Which biaxial strain in the (001) plane gives Si7Ge (P-43m) a minimum optical phonon frequency of 199.4 cm⁻¹ within 0.7 cm⁻¹? Calculations with Tersoff in LAMMPS 22 Jul 2025 answer this. No settings other than -3.6, -2.4, -1.2 and 0 % can be run.

Starting from −3.6 % gives 189.1 cm⁻¹.

At the end of the range, the first run fell short of the target. That leaves the settings on one side only. With −1.2 %, the result is 199.6 cm⁻¹.

This is within the tolerance, so the search ends after two runs.

Between the runs, interpolation gives about −1.25 % for exactly 199.4 cm⁻¹.